# Looking through crystals of three elements for a given band gap

Among 12 crystals of three elements, I searched for one with a band gap of 3.343 eV, within 0.100 eV. The calculations used BLYP in VASP, one candidate per run. Before these calculations, the structures were relaxed with PBE. Below is the mean atomic mass of each candidate, known before the search.

\begin{tabular}{lr}
\hline
candidate & mean atomic mass (u) \\
\hline
Ta3SiC4 (P-43m) & 77.4 \\
CaMnO2 (I4\_1/amd) & 31.8 \\
SnPbTe2 (R-3m) & 145.3 \\
HfRuC (P-62m) & 97.2 \\
Na3Li3Sb2 (P3m1) & 41.7 \\
Pb5SeS4 (R-3m) & 124.3 \\
MgVHg6 (P-6m2) & 159.8 \\
TiNb3Ru4 (Cmmm) & 91.4 \\
MgAl10In (C2/m) & 34.1 \\
GaPO4 (I-4) & 27.4 \\
Al5InN6 (C2/m) & 27.8 \\
OsAsP (Pmn2\_1) & 98.7 \\
\hline
\end{tabular}

For crystals of three elements, earlier results link the two properties in opposite directions. Those with a higher mean atomic mass mostly have a smaller band gap. I picked candidates on that basis.

I started with HfRuC, which gives 0.000 eV. The value is too low. Next came GaPO4, with a lower mean atomic mass of 27.4 u. That gives 4.604 eV. A straight line through the last two points suggests a mean atomic mass of about 46.5 u. So I took Na3Li3Sb2, at 41.7 u, the closest remaining match. That gives 1.104 eV. From the last two runs, a linear estimate gives a mean atomic mass of roughly 32.6 u. CaMnO2 has 31.8 u, the nearest of those left. The result is 1.188 eV. This falls short. Al5InN6 has a lower mean atomic mass, 27.8 u, so I tried it next. It gives 3.306 eV. This is the one. The search among the crystals stops here.